This brief records a search among 14 crystals of space group Fm-3m for an electron mean free path at 300 K of 5.4 nm (tolerance 0.4 nm). Each candidate is calculated in turn with the unnamed plane-wave code at the r2SCAN level.

For each candidate, the Drude plasma energy has already been calculated. These values are as follows.

```
candidate  Drude plasma energy (eV)
TaMo3                          7.43
V3W                            7.86
TaNb3                          8.95
Nb3Ru                          5.89
Nb3Mo                          8.62
CaMg3                          5.01
Nb3W                           8.60
NbMo3                          7.77
Ta3W                           8.37
YMg3                           4.70
SrMg3                          4.45
LaMg3                          4.15
VMo3                           7.53
TiMo3                          7.43
```

The selection is guided by a trend seen in earlier results for crystals of space group Fm-3m: those with a higher Drude plasma energy tend to have a shorter electron mean free path at 300 K.

The first candidate is YMg3, with an electron mean free path at 300 K of 11.8 nm.

Since the value exceeds the target, the next candidate has a higher Drude plasma energy. This is TaMo3 (7.43 eV), which yields 14.6 nm.

Against expectation, TaMo3 gives a value further from the target. Drude plasma energy evidently does not decide the outcome alone, and the search proceeds. Since the value exceeds the target, the next candidate has a higher Drude plasma energy. This is TaNb3 (8.95 eV), which yields 2.6 nm.

The straight line through the two most recent results reaches the target near a Drude plasma energy of 8.60 eV. Nb3W, with 8.60 eV, is the closest candidate left. Its result is 5.1 nm.

With this result inside the tolerance, the crystal is identified and the search stops.